Task: among 10 crystals that contain sulfur, find one with a shear modulus of 32 GPa ± 1 GPa. Candidates are calculated one by one with Stillinger-Weber in LAMMPS. From earlier calculations, the volume per atom is available for every candidate. These values are tabulated below.

```
candidate,structure,volume per atom (Å³)
Zn4Te3S,Pmm2,26.1
Zn6Te2SeS3,Pmm2,23.3
CdHg3TeS3,P3m1,26.9
ZnHg3SeS3,Pm,24.5
Zn8Cd2TeSe4S5,Pm,22.8
Zn5Cd5Te8S2,Cm,29.1
CdHgS2,P3m1,25.0
Zn5Te2SeS2,Imm2,23.9
Cd3HgTe3S,Pmm2,31.4
Cd4Hg4Te6SeS,Pmm2,31.8
```

Earlier results for crystals that contain sulfur show that those with a larger volume per atom mostly have a lower shear modulus. This trend, which holds for crystals that contain sulfur, was used to guide the choice.

Starting with CdHg3TeS3, a shear modulus of 22 GPa is obtained. This is too low, so a crystal with a smaller volume per atom is taken next: Zn8Cd2TeSe4S5, with 22.8 Å³. It gives 34 GPa. A straight line through the last two results puts the target at a volume per atom of about 23.5 Å³. Of those left, Zn6Te2SeS3 comes nearest (23.3 Å³) and gives 31 GPa. With this result the search ends, since this crystal is the one being looked for.